**Search among films with (11-20) faces for a target ionisation energy**

This search looked for an ionisation energy of 5.518 eV, within 0.070 eV, among 10 films with (11-20) faces. The ionisation energy was computed candidate by candidate with LDA in SIESTA.

For reference, the candidates' band gaps from earlier calculations were as follows.

```json
[
  {"candidate": "GeSn2C(11-20)", "crystal structure": "R3m", "film": "7.8 Å", "band gap (eV)": 0.1},
  {"candidate": "VTlC2(11-20)", "crystal structure": "R3m", "film": "3.5 Å", "band gap (eV)": 0.2},
  {"candidate": "Ge2PbTe3(11-20)", "crystal structure": "–", "film": "13 Å, Pb at the surface", "band gap (eV)": 0.5},
  {"candidate": "Ge2TeS(11-20)", "crystal structure": "R3m", "film": "10.0 Å", "band gap (eV)": 0.6},
  {"candidate": "AlGaPN(11-20)", "crystal structure": "P3m1", "film": "5.2 Å", "band gap (eV)": 1.5},
  {"candidate": "MgZnSeS(11-20)", "crystal structure": "P3m1", "film": "16.1 Å", "band gap (eV)": 2.4},
  {"candidate": "MgCdTeS(11-20)", "crystal structure": "R3m", "film": "8.6 Å", "band gap (eV)": 1.9},
  {"candidate": "MgZn3O4(11-20)", "crystal structure": "P3m1", "film": "4.8 Å", "band gap (eV)": 2.1},
  {"candidate": "MgCdS2(11-20)", "crystal structure": "P3m1", "film": "8.1 Å", "band gap (eV)": 2.7},
  {"candidate": "Zn2SeS(11-20)", "crystal structure": "R3m", "film": "7.9 Å", "band gap (eV)": 2.5}
]
```

The search drew on earlier results for films with (11-20) faces, in which a larger band gap mostly coincided with a higher ionisation energy.

First, VTlC2(11-20) was calculated. Its ionisation energy came out as 4.111 eV.

Since the value fell short of the target, MgZn3O4(11-20) was chosen for its larger band gap of 2.1 eV. Its result was 5.788 eV.

From the last two points, a straight line gave about 1.8 eV for the band gap at the target. MgCdTeS(11-20), with 1.9 eV, was nearest among those left and gave 5.858 eV.

With MgCdTeS(11-20) the result moved away from the target, contrary to the rule of thumb. More than the band gap was involved, so the search went on. Since the value exceeded the target, Ge2TeS(11-20) was chosen for its smaller band gap of 0.6 eV. Its result was 4.867 eV.

The last two results, joined by a straight line, pointed to a band gap of about 1.5 eV. Among the remaining crystals, AlGaPN(11-20) was closest at 1.5 eV, giving 5.474 eV.

With this result inside the tolerance, the crystal was identified and no further candidates were examined. The search used five runs.